The strain along [001] under uniaxial stress at which AlGaInAs3 (Cm) attains a prescribed band gap

At which strain along [001] under uniaxial stress does AlGaInAs3 (Cm) reach a band gap of 1.26 eV, within 0.01 eV? This is answered with HSE06@PBE calculations in GPAW. The geometries used here come from an earlier relaxation with PBEsol. Only the settings -1, -0.5, 0, +0.5 and +1 % are available for calculation.

The search starts at 0 %, which gives 1.29 eV. Too high a value results. A second run at +0.5 % is made to find the direction and gives 1.26 eV. The target is met within the tolerance. The search ends with this run.